We search 16 crystals of four elements for one with a volume per atom of 17.323 Å³, allowing 0.700 Å³ either way. Each candidate is calculated on its own, with PBEsol in VASP 6.6.1. We already have the mean atomic mass for all candidates, as listed here:

| candidate | structure | mean atomic mass (u) |
|---|---|---|
| Sr2ZnWO6 | P2_1/c | 52.0 |
| Ag3Pb3AsP2 | P-6 | 120.2 |
| Al2Ga3Sb3As2 | Cm | 77.8 |
| Li4Hf2TaV | Pmm2 | 77.1 |
| Sr2AlCdHg4 | R-3m | 139.6 |
| HfTa2NbN4 | P2/m | 86.2 |
| Ba3In2Cl2O5 | I4/mmm | 66.0 |
| Fe3CoSe2S2 | Pm | 56.1 |
| Fe3Co3NiPd2 | P31m | 68.4 |
| NaAgPtH4 | I-4m2 | 47.1 |
| LaSmCu2Rh2 | Imm2 | 103.7 |
| In8Sb3As2P3 | Pm | 95.4 |
| CuSiAsS | R3m | 49.7 |
| GaIn2SbAs2 | I-4m2 | 95.2 |
| ZrHf5N6O3 | Cm | 74.4 |
| YInPb2Se5 | Cmc2_1 | 112.6 |

We can use a trend seen in earlier results for crystals of four elements. Those with a higher mean atomic mass mostly have a larger volume per atom, which tells us where to look. First we calculate Sr2ZnWO6 and get a volume per atom of 12.446 Å³. We are below the target, which points to a higher mean atomic mass. The next candidate is ZrHf5N6O3, with a mean atomic mass of 74.4 u, and it gives 11.687 Å³. ZrHf5N6O3 moved us away from the target, which the rule of thumb did not predict. This shows that the mean atomic mass is only part of the story. We continue the search. Since the result is too low, the next candidate should have a higher mean atomic mass. We take GaIn2SbAs2 (95.2 u) and get 28.294 Å³. A straight line through the last two results puts the target at a mean atomic mass of about 81.5 u. Of the crystals left, Al2Ga3Sb3As2 comes nearest, with 77.8 u, and it gives 26.273 Å³. We are above the target, which points to a lower mean atomic mass. The next candidate is Li4Hf2TaV, with a mean atomic mass of 77.1 u, and it gives 17.683 Å³. The result for Li4Hf2TaV is 17.683 Å³, which meets the target. We can stop here, after five runs.